The aim is the biaxial strain in the (100) plane at which TiO2 (rutile) has a band gap of 1.94 eV, to within 0.01 eV. Calculations use PBE in FLEUR. The available settings are -1.5, -0.75, 0, +0.75 and +1.5 %. No other setting can be run.

The search begins at 0 %, with a result of 1.85 eV. Since the result is too low and a single run says nothing about direction, -1.5 % is tried next. The result is 1.94 eV. This is within the tolerance. The search is complete after two runs.